Picking one of the films that contain tellurium by its ionisation energy

Question: which of 11 films that contain tellurium reaches an ionisation energy of 5.91 eV, within 0.02 eV? Candidates are taken one by one and calculated with PBE in VASP 6.6.1. All structures used here come from an earlier relaxation with LDA. Here are the band gaps of all candidates, taken from earlier calculations.

```
candidate,crystal structure,film,band gap (eV)
Cs2TeCl6(111),Fm-3m,17.4 Å,2.478
Pb2TeSe(11-20),R-3m,8.8 Å,0.883
Ge2SnTe2Se(11-20),P3m1,6.2 Å,0.305
InTlTe2(101),I4/mcm,5.4 Å,0.958
Pb3TeSeS(11-20),P3m1,8.6 Å,1.034
Ge5Te4S(010),Cm,6.1 Å,0.406
MgSnTeS(11-20),R3m,10.1 Å,0.600
InCuTe2(110),I-42d,6.5 Å,0.204
ZnHg4Te5(100),Imm2,4.5 Å,1.501
SnPb2TeSe2(110),I4/mmm,9.2 Å,0.257
PbTe(110),rock salt,4.5 Å,1.033
```

The choice is guided by a trend seen earlier for films that contain tellurium. Those with a larger band gap mostly show a higher ionisation energy.

Candidate 1 is InCuTe2(110). The calculation gives 4.72 eV. The value falls short, so the next choice is ZnHg4Te5(100), with a larger band gap of 1.501 eV. It comes out at 4.93 eV. The result is too low. We move to a crystal with a larger band gap, Cs2TeCl6(111) (2.478 eV), which gives 5.92 eV. This crystal is the one that was looked for, so the search stops here.